## Picking one of the point defects in crystals that contain nitrogen by its substitution energy

The goal is a substitution energy of 1.5 eV, within 0.2 eV. The candidates are 14 point defects in crystals that contain nitrogen. We compute them one by one using PBEsol in the unnamed plane-wave code.

From earlier calculations, we already know the change in volume per atom of each candidate. Here they are.

| candidate | crystal structure | defect | change in volume (%) |
|---|---|---|---|
| Zr2InN | P6_3/mmc | C-doped, cell of 32 atoms | 0.588 |
| ZrTi4N5 | R-3m | B-doped, cell of 40 atoms | 0.833 |
| BaHfN2 | P4/nmm | Ta-doped, cell of 32 atoms | -0.805 |
| CdCN2 | R-3m | Zn-doped, cell of 32 atoms | -2.557 |
| Ge2SnN4 | Imma | C-doped, cell of 28 atoms | 0.876 |
| Th2BrN2Cl | P2_1/m | Te-doped, cell of 24 atoms | 1.416 |
| InAlN2 | Cm | C-doped, cell of 32 atoms | 0.759 |
| MgGa2SiN4 | I-42m | Ge-doped, cell of 40 atoms | 0.810 |
| AcN | wurtzite | Hf-doped, cell of 36 atoms | -2.788 |
| HfTi3CN3 | R3m | Bi-doped, cell of 32 atoms | 2.797 |
| Zr5C3N2 | R-3m | Ti-doped, cell of 30 atoms | -1.299 |
| TaMoN2 | P-6 | Sn-doped, cell of 36 atoms | 2.044 |
| Li2PNO2 | Cmc2_1 | Si-doped, cell of 36 atoms | 1.462 |
| YSc2Ga2N5 | R-3m | Al-doped, cell of 30 atoms | -0.608 |

For point defects in crystals that contain nitrogen, a larger change in volume per atom mostly goes with a higher substitution energy. That is what earlier results show. So it guides which candidate we pick.

We start with Hf-doped AcN. The result is -1.4 eV. The result is too low, so the next change in volume per atom should be larger. Ta-doped BaHfN2 has -0.805 %. It gives 1.2 eV. The last two results define a straight line. That line reaches the target near a change in volume per atom of -0.576 %. So we take Al-doped YSc2Ga2N5, at -0.608 %, and get -2.0 eV. That is a step back. Al-doped YSc2Ga2N5 moved away from the target, against the trend. So the change in volume per atom alone does not decide it. We fell short. So we pick Si-doped Li2PNO2, which has a larger change in volume per atom of 1.462 %. The result is 1.3 eV. That result falls inside the tolerance. The search ends here with this crystal, after four runs.